# Tuning the density of ZnCu2SnO4 (P-3m1) by biaxial strain in the (0001) plane

At which biaxial strain in the (0001) plane does ZnCu2SnO4 (P-3m1) have a density of 5.79 g/cm³, within 0.01 g/cm³? To be answered by PBEsol calculations in VASP. Runs are available only at 0, +0.75, +1.5 and +2.25 %.

Start at 0 %. Result: 5.96 g/cm³. +0.75 % was chosen next because stretching a crystal usually lowers its density and the value so far is too high. It gives 5.91 g/cm³. A line through the last two results gives about +2.55 %. Nearest setting is +2.25 %, result 5.79 g/cm³. The result is close enough to 5.79 g/cm³. Search ends.